For YNiSb (half-Heusler), we look for the pressure that brings the lattice parameter a to 6.212 Å, allowing a tolerance of 0.004 Å. Each run is a calculation with PBEsol in VASP. The calculations are limited to a fixed set of settings, namely 0, 1.5, 3 and 4.5 GPa, and no values in between are available.

The first calculation is done at 0 GPa. It gives 6.271 Å.

The value so far is too high. Since pressure usually shortens the lattice parameters, the next setting should lie on the side this indicates, and so we take 3 GPa, which gives 6.213 Å. With this the target of 6.212 Å is reached within the tolerance, and the search ends after two runs.